**Finding a crystal with a given Debye temperature among crystals of three elements**

We look for a crystal with a Debye temperature of 428.26 K, allowing 9.00 K. There are 9 candidates, all crystals of three elements. The calculations use MACE-MPA-0 in MACE, one candidate at a time.

The table below gives the mean nearest-neighbour distance for each candidate. The values come from earlier calculations.

```
candidate	structure	mean nearest-neighbour distance (Å)
RuWGe2	Heusler	2.673
Fe3PdN	Pm-3m	2.077
Ba3Ru2O7	I4/mmm	2.225
TaNbP2	P-6m2	2.516
NaTa2O6	Fd-3m	2.140
Sc3AuRu2	P4/mmm	2.788
InAgPt2	P4/mmm	2.870
TiAl6W	C2/m	2.640
Y2Te2S	P-6m2	2.928
```

Among crystals of three elements, earlier results link mean nearest-neighbour distance and Debye temperature. A larger mean nearest-neighbour distance mostly means a lower Debye temperature. We pick candidates on that basis. The first candidate is InAgPt2. Its Debye temperature comes out as 237.06 K. Too low. Next is Ba3Ru2O7, whose mean nearest-neighbour distance is smaller (2.225 Å). The result is 357.07 K. This is too low, so we need a smaller mean nearest-neighbour distance. Fe3PdN has 2.077 Å. Its result is 427.51 K. The result meets 428.26 K. This is the crystal we sought, found after three runs.